**Determination of the biaxial strain in the (0001) plane required for a given volume per atom of YScInN3 (P3m1)**

We determine the biaxial strain in the (0001) plane for which the volume per atom of YScInN3 (P3m1) comes to 12.75 Å³, within 0.05 Å³, by a sequence of calculations with PET-OMAD-S in UPET. At settings other than -3, -1.5, 0, +1.5 and +3 %, no runs could be done.

A first run is made at +3 %. It gives 13.16 Å³. The current result is too high, and stretching a crystal usually gives it more volume. This fixes the side on which the next setting is chosen. At 0 % the calculation gives 12.63 Å³. Since the results at 0 % and +3 % bracket the target, a run is made at +1.5 %, which lies between them. It yields 12.90 Å³. The search ends without a setting that satisfies the tolerance. The results for 0 % and +1.5 %, which are neighbours in the available range, enclose the target of 12.75 Å³. The closer one belongs to 0 % and equals 12.63 Å³. The linear estimate for the target is +0.7 %.